In this exercise, the maximum zone-centre phonon frequency without LO shift of 11 crystals of space group Pm that contain sulfur is calculated candidate by candidate with PET-OMAD-S in UPET 0.3.1, until one is found at 2499.2 cm⁻¹ within 10.0 cm⁻¹.

The table below gives the mean atomic mass of every candidate, which is known beforehand.

| candidate | mean atomic mass (u) |
|---|---|
| BeCd2HgS4 | 70.33 |
| Hg2Pb6Se5S3 | 133.46 |
| Co2Sb2SO | 68.24 |
| Zn2Pb2Te3S | 120.00 |
| Zn2Pb6Se5S3 | 116.56 |
| Zn3HgTeSe2S | 89.29 |
| TaNbW2S8 | 74.83 |
| Cd2Pb6Se5S3 | 122.44 |
| Zn3HgS4 | 65.62 |
| KAuH2S2 | 50.37 |
| Mg6Te3Se2S | 59.89 |

Since earlier results for crystals of space group Pm that contain sulfur show that a higher mean atomic mass mostly accompanies a lower maximum zone-centre phonon frequency without LO shift, we let the mean atomic mass guide the choice.

The first candidate is Co2Sb2SO. Its maximum zone-centre phonon frequency without LO shift comes out as 401.0 cm⁻¹. As the result is too low, we proceed to Mg6Te3Se2S, whose mean atomic mass of 59.89 u is lower. The calculation gives 321.9 cm⁻¹. The result for Mg6Te3Se2S does not follow the expected tendency, moving away from the target. We conclude that the mean atomic mass is not all that counts and carry on. As the result is too low, we proceed to KAuH2S2, whose mean atomic mass of 50.37 u is lower. The calculation gives 2494.3 cm⁻¹. The value is within the tolerance of the target, and this crystal is the one sought.